### Density of Ba2ZrTiO6 (P4/mmm) as a function of biaxial strain in the (110) plane

At which biaxial strain in the (110) plane does the density of Ba2ZrTiO6 (P4/mmm) equal 6.18 g/cm³, within 0.01 g/cm³? The question is answered by rigid-ion Morse calculations in LAMMPS 22 Jul 2025. Results may be obtained at -1.5, -1, -0.5 and 0 %, but not at intermediate or other settings.

The first run, at 0 %, gives 6.15 g/cm³.

At this stage the result was too low. It is known that stretching a crystal usually lowers its density. Accordingly, the search moved to -0.5 %, where the calculated value was 6.18 g/cm³.

This satisfies the tolerance. In total the search comprised two runs.